The maximum zone-centre phonon frequency without LO shift of ScN (rock salt) should come to 388.9 cm⁻¹, within 6.0 cm⁻¹. The question is which biaxial strain in the (001) plane achieves this. Runs with PBEsol in VASP 6.6.1 are used to find out. Only -3, -2, -1 and 0 % can be used. Other settings are not available for runs.

First run: at 0 %, the value is 304.9 cm⁻¹. No setting lies past the one used first. That first value was too low. The search can therefore move in one direction only. It moves to -1 %, which gives 336.6 cm⁻¹. The last two runs define a straight line. It meets the target near -2.6 %. The run is made at -3 %, the nearest setting, and gives 401.5 cm⁻¹. The target falls between the values at -3 % and -1 %. The next run goes in between, at -2 %. The result is 369.0 cm⁻¹. The target, 388.9 cm⁻¹, sits between two neighbouring settings. These are -3 % and -2 %. Each result is outside the tolerance. -3 % gives the nearer value, 401.5 cm⁻¹. Interpolating between them gives roughly -2.6 %.